### Finding the biaxial strain in its plane at which Sb2Te3 (single layer) reaches a target film height

Goal: find the biaxial strain in its plane that gives Sb2Te3 (single layer) a film height of 7.257 Å, to within 0.010 Å. Method: PBE+D4 in VASP 6.6.1. The setting is limited to a fixed set. It can take -2, -1, 0, +1 and +2 %, and nothing in between.

We start at 0 %. The result is 7.398 Å. Too high. With one point the direction is unclear. A second run at +1 % gives 7.326 Å. Draw a straight line through the last two points. It hits the target near +2.0 %. The next run is at +2 % and gives 7.253 Å. The result lies within the tolerance, so the search is over.

Below are all the runs from above. They appear in the order in which they were made.

| strain (%) | height (Å) |
|---|---|
| 0 | 7.398 |
| 1 | 7.326 |
| 2 | 7.253 |